We searched 8 crystals that contain gadolinium for one with a volume per atom of 9.3 Å³, to within 0.4 Å³. Candidates were calculated one after the other with MACE-MPA-0 in MACE.

The table below lists the mean atomic mass of each candidate, which is already known.

```
candidate  structure  mean atomic mass (u)
GdAlO3          R-3c                 46.45
GdHgPb      P6_3/mmc                188.35
GdCuAs2       P4/nmm                 92.66
Gd2O3           R-3c                 72.50
GdH3O3        P6_3/m                 29.75
GdMgHgPt       F-43m                144.31
KGdCo2O6      P4/mmm                 41.02
Gd3GaO6           R3                 63.75
```

Among crystals that contain gadolinium, a higher mean atomic mass mostly goes with a larger volume per atom, according to earlier results. This guides which candidate to try next. A first calculation for KGdCo2O6 gives 11.1 Å³. Too high a value calls for a lower mean atomic mass. The next candidate is GdH3O3, at 29.75 u, and it gives 9.2 Å³. The search is complete: this is the crystal being looked for.